At which pressure does the mean nearest-neighbour distance of HgSe (rock salt) reach 2.8646 Å, within 0.0040 Å? Calculations with r2SCAN in VASP answer this. The calculations can be done at 0, 1.5, 3, 4.5 and 6 GPa only.

The first run, at 0 GPa, gives 2.8749 Å. The value so far is too high. It is known that pressure usually brings the atoms closer together. The next run therefore used 3 GPa and gave 2.8362 Å.

A linear estimate from the last two runs points to about 0.8 GPa. We run the closest setting, 1.5 GPa, and get 2.8544 Å. No setting meets the target of 2.8646 Å. It falls between the results for 0 GPa and 1.5 GPa, which are neighbours. Both miss the tolerance. 1.5 GPa comes closest, at 2.8544 Å. Linear interpolation places the target near 0.8 GPa.